Among 9 crystals that contain sulfur, which one has a longitudinal speed of sound of 3.79 km/s to within 0.06 km/s? We calculate the longitudinal speed of sound with WC in SIESTA 5.4.2, taking one candidate at a time. For every candidate we already know the mean atomic mass, as given in the following table.

\begin{tabular}{lr}
\hline
candidate & mean atomic mass (u) \\
\hline
MgHgS2 (P-4m2) & 72 \\
Pb3Te2S (P-3m1) & 151 \\
ZnCu2SiS4 (I-4) & 44 \\
Hg2SeS (R-3m) & 128 \\
Hg3TeS2 (I-4m2) & 132 \\
InAgS2 (R-3m) & 72 \\
ZnSnS2 (R-3m) & 62 \\
InTlAg2S4 (I-4) & 83 \\
Cd2PbSe2S (P-3m1) & 104 \\
\hline
\end{tabular}

Among crystals that contain sulfur, a higher mean atomic mass mostly goes with a lower longitudinal speed of sound, as earlier results show. This tells us which candidates to try first. We begin with Hg3TeS2, whose longitudinal speed of sound comes out at 3.16 km/s. The result lies below the target, and we therefore turn to a crystal with a lower mean atomic mass: InTlAg2S4, whose mean atomic mass is 83 u. It gives 3.81 km/s. This is close enough to the target of 3.79 km/s, so this is the crystal we set out to find.